**Finding the strain along [010] under uniaxial stress at which Mo4TeSe6S (Pm) reaches a target density**

Our aim is to find the strain along [010] under uniaxial stress at which Mo4TeSe6S (Pm) has a density of 7.04 g/cm³, within 0.01 g/cm³. To this end we carry out a series of LDA calculations in SIESTA. In answering this, we are restricted to the settings at which a run can be made, namely 0, +1.5, +3 and +4.5 %.

Our first run is made at 0 % and returns 7.10 g/cm³.
To correct a value that is too high, we use the fact that stretching a crystal usually lowers its density. It points to +1.5 % as the next setting, for which we find 7.04 g/cm³.
Since this is within the tolerance of the target, the search ends at this point.